Which strain along [111] under uniaxial stress puts the volume per atom of ZnTe (zinc blende) at 28.429 Å³, within 0.030 Å³? Calculations with r2SCAN in the unnamed code settle it. Runs are only available at -1.6, -0.8, 0, +0.8 and +1.6 %.

Starting at 0 %: 28.565 Å³.
The value is too high, and since stretching a crystal usually gives it more volume, the next run uses -0.8 %. It gives 28.440 Å³.
Close enough to 28.429 Å³, so that ends the search after two runs.